Which pressure puts the lattice parameter c of PdIrGe (P6_3/mmc) at 5.4122 Å, allowing 0.0060 Å either way? Runs with PBEsol in Quantum ESPRESSO 7.5 provide the answer. Runs were possible at a fixed set of values, namely 0, 4, 8 and 16 GPa.

The search begins at 0 GPa, which gives 5.5434 Å. The value stands too high at this point. Because pressure usually shortens the lattice parameters, the right move is clear. The search goes to 8 GPa. There it finds 5.4730 Å. Drawing a straight line through the last two results points to about 14.9 GPa. The closest setting we can use is 16 GPa. It gives 5.4139 Å. It lies within the tolerance of the target. No further run is needed.